**Adjustment of thickness of a film with (0001) faces to set the band gap of SiO2 (P3_221)**

The thickness of a film with (0001) faces at which SiO2 (P3_221) has a band gap of 3.92 eV (tolerance 0.01 eV) is determined from a series of PBE+D3(BJ) calculations with GPAW 26.7.0. All structures had been relaxed with PBEsol before these calculations. Calculations are available only at 5.4, 9.1, 12.7 and 16.3 Å.

The search begins at 5.4 Å with a result of 3.74 eV. The value from the first run, taken at the outermost setting, was too low. This left one side of the range open, and 12.7 Å was tried next, with the result 3.99 eV. The target lies between the results at 5.4 Å and 12.7 Å, so the next run is at 9.1 Å, between the two. It gives 3.92 eV. This is within the tolerance of the target, and the search ends.